At what pressure does the mean nearest-neighbour distance of Ca2AuN (Heusler) come to 2.8248 Å, within 0.0050 Å? Calculations with r2SCAN in VASP answer this. Results are available solely for 0, 2.5, 5, 7.5 and 10 GPa.

At 0 GPa the result is 2.9079 Å. It is known that pressure usually brings the atoms closer together. As the value obtained so far is too high, 2.5 GPa is chosen next and yields 2.8762 Å. By a straight line through the two latest runs, the target lies at about 6.6 GPa, so 7.5 GPa is next, giving 2.8240 Å. This is within the tolerance of the target, and the search ends.